Here the question is at which strain along [001] under uniaxial stress the uniaxial stress of Mg2Si (antifluorite) comes to 1.688 GPa (within 0.300 GPa). Calculations with PBEsol in VASP provide the answer. Runs are available at -3, -1.5, +1.5 and +3 % and at no other settings.

A first run at -1.5 % returns -1.660 GPa. The value so far is too low. Since more stretching needs more tensile stress, the next run moved to +3 %, which gave 3.206 GPa. The linear estimate based on the last two runs is about +1.6 %. Running at +1.5 %, the nearest setting on offer, gives 1.636 GPa. This is close enough to 1.688 GPa to satisfy the tolerance, and the search stops at this point.